This entry looks for a maximum gap near the Fermi level of 6.0 eV, to within 0.1 eV, among 11 point defects in crystals that contain hafnium, calculating one candidate at a time with PBE in GPAW.

Previous calculations give these changes in volume per atom for the candidates.

| candidate | crystal structure | defect | change in volume (%) |
|---|---|---|---|
| HfZnF6 | Fm-3m | Al-doped, cell of 32 atoms | −6.9 |
| HfSn3S8 | R-3m | 12.5% Cl | 3.4 |
| HfSi2N4 | Cc | O-doped, cell of 28 atoms | 0.6 |
| HfGeSn2O8 | Cmm2 | Bi-doped, cell of 24 atoms | 3.3 |
| HfSiC2 | P3m1 | Al-doped, cell of 32 atoms | 1.1 |
| HfSi3O8 | P2/m | 12.5% N | 1.2 |
| Ba2ZrHfO6 | P4/mmm | Ta-doped, cell of 40 atoms | −0.8 |
| HfAl2CdO6 | P-3m1 | Ag-doped, cell of 40 atoms | −0.1 |
| Ca2ZrHfS6 | R3 | Se-doped, cell of 30 atoms | 0.8 |
| HfSnS4 | I-4 | Ga-doped, cell of 30 atoms | −2.1 |
| HfSnO4 | Cmmm | Al-doped, +1.6% biaxial strain in the (100) plane, cell of 24 atoms | −1.2 |

Among point defects in crystals that contain hafnium, a larger change in volume per atom has mostly gone with a smaller maximum gap near the Fermi level in earlier results, so the choice is made with that in mind.

First candidate: O-doped HfSi2N4, with a maximum gap near the Fermi level of 1.6 eV. With the value too low, Al-doped HfZnF6 comes next for its smaller change in volume per atom of −6.9 %, and it gives 6.0 eV. This is the crystal we were looking for, so the search stops here.